Setting the density of CaGa4O7 (C2/c) through the choice of biaxial strain in the (001) plane

For CaGa4O7 (C2/c), the biaxial strain in the (001) plane giving a density of 4.299 g/cm³ within 0.010 g/cm³ is located with PBE calculations in the unnamed plane-wave code. The accessible settings are limited to -2, -1, 0, +1 and +2 %.

At -2 %, the first run yields 4.359 g/cm³. Because stretching a crystal usually lowers its density, a value that is too high calls for 0 %. This gives 4.250 g/cm³.

A straight line through the last two runs reaches the target at about -0.9 %. The nearest available setting, -1 %, gives 4.303 g/cm³. This meets the target within tolerance, which ends the search.

For reference, the complete sequence of runs is tabulated below.

```
strain (%),density (g/cm³)
-2,4.359
0,4.250
-1,4.303
```